To find the biaxial strain in the (100) plane at which Al5In2 (C2/m) attains a strain normal to the plane of −1.0 %, within 0.1 %, we performed a series of PET-OMAD-S calculations with UPET 0.3.1. Since runs are possible only at -1, -0.5, +0.5 and +1 %, the answer is restricted to these values.

Starting at −1 %, we obtain 1.0 %. It is known that a crystal that is stretched in a plane usually gets thinner across it. As the current result was too high, this pointed to +0.5 % as the next setting, and the run there gave −0.5 %. From a linear estimate through the previous two runs, the target should lie at about +1.00 %. The closest setting that can be used is +1 %, and it gives −1.0 %. This is close enough to the target of −1.0 % to fall within the tolerance, which ended the search.